For Mg2GeSnO6 (R3), the aim is to find the biaxial strain in the (11-20) plane at which the strain normal to the plane comes to 1.42 %, within 0.10 %, using PBE+D3(BJ) calculations in SIESTA. Within this work, runs are possible at -2, -1, +1 and +2 % and at no other settings.

A first run is made at -1 % and gives 0.70 %. It is known that a crystal that is stretched in a plane usually gets thinner across it. With the present value too low, the next run therefore uses -2 %, which yields 1.39 %. Since this result is close enough to the target of 1.42 %, the search ends.